Finding the biaxial strain in the (0001) plane that gives HfSnSe3S (P3m1) the wanted minimum direct gap

To find out which biaxial strain in the (0001) plane brought the minimum direct gap of HfSnSe3S (P3m1) to 1.07 eV (within 0.01 eV), I did a series of calculations in PySCF with LDA. I used structures that had been relaxed beforehand with r2SCAN+D3(BJ). The calculations could only be run at -1, 0, +1 and +2 %.

I started at 0 %, which gave 1.10 eV.

This was too high. With only one result I could not tell which way to move, so the second run was at +2 %, giving 1.00 eV.

Drawing a straight line through the last two results put the target at roughly +0.6 %, so I ran the closest available setting, +1 %. It gave 1.07 eV.

The result was within the tolerance, which ended the search after three runs.